Strain normal to the plane of HfNb2Pb3O9 (Cmmm) as a function of biaxial strain in the (001) plane

For HfNb2Pb3O9 (Cmmm), the biaxial strain in the (001) plane is varied until the calculated strain normal to the plane equals 0.644 % within 0.060 %. All runs use PET-OMat-S in UPET 0.3.1. Calculations are available only at the following settings: -1, -0.5, +0.5 and +1 %.

A first calculation at +1 % yields −0.622 %. At this stage the result is too low. It is known that a crystal that is stretched in a plane usually gets thinner across it. The search therefore moves to +0.5 %, where the value is −0.321 %. Using a linear estimate from the last two runs, the target lies at about −1.10 %. The nearest available setting, −1 %, gives 0.648 %. The result agrees with the target of 0.644 % within the tolerance, so no further runs are needed.